### Finding the biaxial strain in the (001) plane at which Sr2SiCN4 (C2/m) reaches a target minimum direct gap

We want a minimum direct gap of 1.98 eV for Sr2SiCN4 (C2/m), within 0.01 eV. The setting to change is the biaxial strain in the (001) plane. All runs are r2SCAN calculations in VASP. The available settings are -2.4, -1.6, -0.8 and 0 %. Runs at any other setting are not possible.

We start at −0.8 %. The result is 1.89 eV. Too low. With only one point, the direction is unclear. A run at −2.4 % gives 1.72 eV. By a straight line through the last two runs, the target lies near +0.05 %. The nearest setting is 0 %. It yields 1.97 eV. This meets the target. The search is over after three runs.